WN (I4/mmm): mean nearest-neighbour distance controlled by biaxial strain in the (001) plane

The aim was to find the biaxial strain in the (001) plane for which the mean nearest-neighbour distance of WN (I4/mmm) equals 2.1212 Å within 0.0020 Å. All runs used PBE in VASP. Calculations are available only at the following settings: -1.2, 0, +1.2 and +2.4 %.

The first run, at 0 %, gives 2.0901 Å. It is known that stretching a crystal usually moves its atoms apart. As the value so far was too low, the search moved to +1.2 %, where the result was 2.1057 Å.

A linear estimate from the last two results places the target near +2.4 %. At the closest available setting, +2.4 %, we obtain 2.1216 Å. This lies within the tolerance of the target value, and the search therefore stops here.